The search covers 10 films that contain barium, with the aim of finding a surface energy of 0.651 J/m² (tolerance 0.020 J/m²). Candidates were calculated one after another with SevenNet-l3i5+D3(BJ) in SevenNet. The table below lists the mean nearest-neighbour distance of each candidate as known from earlier calculations.

```
candidate        crystal structure    film  mean nearest-neighbour distance (Å)
Ba2HfO4(001)                I4/mmm  13.6 Å                               2.2809
BaTa2O6(100)                  Pbam   6.1 Å                               1.9996
BaLa2HfO6(001)              P2_1/c   8.7 Å                               2.1794
BaScIO2(100)                  Cmcm  12.1 Å                               2.3934
Ba2PCl(11-20)                 R-3m   6.9 Å                               3.0893
Ba2LaNbO6(010)                C2/m   9.2 Å                               2.1767
BaCd2As2(10-11)              P-3m1  10.4 Å                               2.8089
BaAgBi(11-20)             P6_3/mmc   7.4 Å                               3.0426
BaLiTeF(100)                P4/nmm   8.9 Å                               2.6108
Ba2PbO4(001)                I4/mmm  20.1 Å                               2.3197
```

Within films that contain barium, earlier results link a larger mean nearest-neighbour distance to a lower surface energy in most cases. The candidates were chosen on this basis.

Starting with Ba2PbO4(001), the surface energy comes out as 0.713 J/m². Since the value exceeds the target, BaScIO2(100) was taken next because of its larger mean nearest-neighbour distance of 2.3934 Å. The result is 1.011 J/m². BaScIO2(100) moved the result away from the target. The mean nearest-neighbour distance thus does not fully govern the outcome, and the search was continued. Since the value exceeds the target, BaAgBi(11-20) was taken next because of its larger mean nearest-neighbour distance of 3.0426 Å. The result is 0.718 J/m². To lower the result, a candidate with a larger mean nearest-neighbour distance was selected: Ba2PCl(11-20), with 3.0893 Å. It gives 0.651 J/m². With this result within the tolerance, the search is complete. It required four runs.